The aim is to find the biaxial strain in the (001) plane at which the minimum direct gap of NaHO (P2_1/m) reaches 3.11 eV, within 0.01 eV. This is determined by a series of PBE+D4 calculations in the unnamed plane-wave code. The calculations were performed on structures that had been relaxed with PBEsol beforehand. Within this study, a crystal can be evaluated at -2, -1, 0, +1 and +2 % only.

The initial setting is 0 %. This gives 3.14 eV. The result lies above the target. To establish which way to proceed, the calculation is repeated at −2 %, with the result 3.20 eV. The last two results, joined by a straight line, point to about +1.0 %. Calculation at the nearest available setting, +1 %, returns 3.11 eV. This agrees with the target of 3.11 eV within the tolerance, and the search ends after three runs.